# Finding a target electron affinity among films with (010) faces

We look for a crystal with an electron affinity of 4.050 eV, within 0.070 eV. There are 8 films with (010) faces to choose from. Each candidate is calculated on its own, with vdW-DF2 in SIESTA. The structures used here come from an earlier relaxation with PBEsol, which is another method.

Earlier calculations give the band gap of each candidate. The table lists them.

```
candidate       crystal structure             film  band gap (eV)
Ge3Sn(010)                 P2_1/m  8.2 Å, H-capped            0.9
GaInN2(010)                    Cm            8.4 Å            0.8
YTaO4(010)                   P2/c           10.8 Å            4.1
Pb2O3(010)                   Cmcm           22.2 Å            1.0
NaLiY2Se4(010)               C2/m            6.1 Å            1.1
KIO3(010)                  P2_1/m           12.7 Å            3.4
PdSeS(010)                 P2_1/c            5.7 Å            0.6
CaCdS2O8(010)                Amm2            6.9 Å            3.8
```

Earlier results for films with (010) faces show a pattern. Those with a larger band gap mostly have a smaller electron affinity. This guides our choice. The first candidate is YTaO4(010). The calculation gives 3.664 eV. Too low. We move to a smaller band gap and choose CaCdS2O8(010), whose band gap is 3.8 eV. The result is 4.035 eV. This value is close enough to 4.050 eV. We have found our crystal.